Among 10 crystals of space group F-43m, the aim is a maximum instantaneous d-shell moment of 3.78 μB within 0.08 μB. Candidates are calculated one after another with PBEsol+DMFT in w2dynamics 1.1.5 on the bands of Quantum ESPRESSO 7.5. With PBEsol, the crystal structures had been relaxed prior to the calculations reported here. The calculations assume a paramagnet at 600 K.

Known values of maximum lasting d-shell moment, from earlier calculations, are collected in the table below for all candidates.

| candidate | max. lasting moment of a d shell (μB) |
|---|---|
| Fe2CoGe | 2.5 |
| MnCoRhGe | 3.6 |
| MgMn2Co | 3.2 |
| Li2GaRh | 0.0 |
| ZrTaV4 | 0.3 |
| TiZnGaIr | 0.0 |
| MnFeRhSi | 3.4 |
| TiMnRhGe | 0.1 |
| SrTiGaIr | 0.1 |
| Mn2CdCo | 3.4 |

Guiding the choice is a trend seen in earlier results for crystals of space group F-43m: a larger maximum lasting d-shell moment mostly goes with a larger maximum instantaneous d-shell moment.

First comes MnFeRhSi, whose maximum instantaneous d-shell moment comes out as 3.57 μB. For MnCoRhGe, chosen for its larger maximum lasting d-shell moment of 3.6 μB after a result that was too low, the calculation gives 3.78 μB. Since the result falls within the tolerance of the target, this crystal is the answer and the search ends.